The target is a minimum direct gap of 1.664 eV for HC4BrN (P-1), with a tolerance of 0.008 eV, and the setting to be varied is the biaxial strain in the (100) plane. The calculations are done with r2SCAN+D3(BJ) in the unnamed plane-wave code. Only the settings 0, +1.2, +2.4 and +3.6 % are available for the runs.

The first calculation, at +1.2 %, gives 1.686 eV. This is too high, and a single run does not show which way the setting should move, so a second run is made at +3.6 %. It gives 1.765 eV. Drawing a straight line through the last two runs places the target near +0.5 %. The closest setting that can be used is 0 %, and there the result is 1.644 eV. No available setting meets the target. The neighbouring settings 0 % and +1.2 % give results on either side of 1.664 eV, but both lie outside the tolerance. Of the two, 0 % comes closer, with 1.644 eV, and a linear interpolation between them places the target at about +0.6 %.

Each of the runs mentioned above is listed in the table that follows, in the order of calculation.

| strain (%) | minimum direct gap (eV) |
|---|---|
| 1.2 | 1.686 |
| 3.6 | 1.765 |
| 0 | 1.644 |